Which biaxial strain in the (001) plane gives Sc2Ta2Al3GaSi4 (C2) a mean nearest-neighbour distance of 2.646 Å? The tolerance is 0.002 Å. Runs with PBE in GPAW 26.7.0 settle this. Runs are available only at the following settings: -3, -2, -1 and 0 %.

The search starts at −1 %. The value there is 2.662 Å. The result up to now is too high. The relevant fact is that stretching a crystal usually moves its atoms apart. This points toward −3 %. At −3 % the value is 2.629 Å. A linear estimate from the last two runs puts the target near −2.0 %. The run is made at −2 %, the closest setting. The result is 2.646 Å. This is close enough to the target. No further runs are needed.